# Target change in volume per atom of CaLaTi2O6 (Fm-3m): scan over pressure

This search looked for the pressure at which CaLaTi2O6 (Fm-3m) had a change in volume per atom of -0.876 %, within 0.100 %. All runs used PBE in CP2K 2026.2. Runs were limited to 1.5, 3, 4.5 and 6 GPa, and the answer was sought among these settings only.

We started at 3 GPa, which gave -1.586 %. Because the value was too low and one run could not tell the direction, the next run was placed at 4.5 GPa. It gave -2.332 %. From the last two runs, a linear estimate placed the target near 1.6 GPa. We used the closest available setting, 1.5 GPa, and obtained -0.810 %. That result was close enough to -0.876 %, so the search stopped after three runs.

For reference, the runs described above are given below in the order in which they were performed.

| pressure (GPa) | change in volume (%) |
|---|---|
| 3 | -1.586 |
| 4.5 | -2.332 |
| 1.5 | -0.810 |